# Selecting among crystals that contain phosphorus by minimum direct gap

Among 13 crystals that contain phosphorus, the task is to find one with a minimum direct gap of 1.83 eV, within 0.06 eV. The minimum direct gap is calculated with LDA in CP2K, one candidate at a time. Before these calculations, the structures were relaxed with r2SCAN. The following table gives the mean atomic mass of every candidate. These values are known beforehand.

```
candidate   structure  mean atomic mass (u)
Al6Sb5P          Pmm2                 66.81
Al6GaP7            Cm                 32.03
Al8Sb6AsP        Amm2                 65.77
Ga2BP3         Cmc2_1                 40.53
Al3GaInP5         R3m                 42.04
Al6Sb3As2P         Cm                 59.00
Ga7As5P2          R3m                 66.04
Mg2P2O7          C2/m                 20.23
Al4As3P           R3m                 45.46
In6AsP5          C222                 76.56
GaAlP2             Cm                 39.66
Al2Ga2InP5       Imm2                 46.31
Al4Ga2AsP5         Cm                 39.76
```

In earlier results for crystals that contain phosphorus, the mean atomic mass and the minimum direct gap mostly move in opposite directions, so that a higher mean atomic mass tends to mean a smaller minimum direct gap. The candidates are picked with this in mind.

A first calculation for Al2Ga2InP5 gives a minimum direct gap of 1.33 eV. The result is below the target. We therefore move to a crystal with a lower mean atomic mass, namely Ga2BP3 (40.53 u), which gives 1.37 eV. This is too low, so the next candidate has a lower mean atomic mass: Al6GaP7, whose mean atomic mass is 32.03 u. It gives 1.81 eV. That value is close enough to 1.83 eV, so this crystal is the one sought, found after three runs.